The task is to identify which of 9 crystals of space group P4mm that contain phosphorus reaches an effective electron mass of 0.213 mₑ within 0.007 mₑ. Calculations with r2SCAN in VASP treat one candidate at a time.

Earlier calculations provide the minimum direct gap for all candidates. These values are collected below.

```
candidate	minimum direct gap (eV)
Rb2Mg2SbP	1.602
BaMg2AsP	1.627
SrZn2AsP	0.630
BaCd2AsP	0.809
Cs2Mg2SbP	1.368
SrCd2AsP	1.094
Na2Mg2SbP	1.355
SrMg2AsP	2.093
K2Mg2SbP	1.682
```

The choice of candidates is guided by earlier results for crystals of space group P4mm that contain phosphorus, in which a larger minimum direct gap mostly coincides with a larger effective electron mass.

1. The first candidate is SrMg2AsP, with an effective electron mass of 0.369 mₑ.
2. This result is too high, so the next candidate has a smaller minimum direct gap: SrCd2AsP, with 1.094 eV. It gives 0.246 mₑ.
3. A straight line through the previous two results reaches the target at a minimum direct gap of about 0.826 eV. Calculating BaCd2AsP, the closest remaining candidate at 0.809 eV, gives 0.239 mₑ.
4. Too high a value calls for a smaller minimum direct gap, so SrZn2AsP (0.630 eV) follows. It gives 0.207 mₑ.

This crystal fulfils the condition, which concludes the search.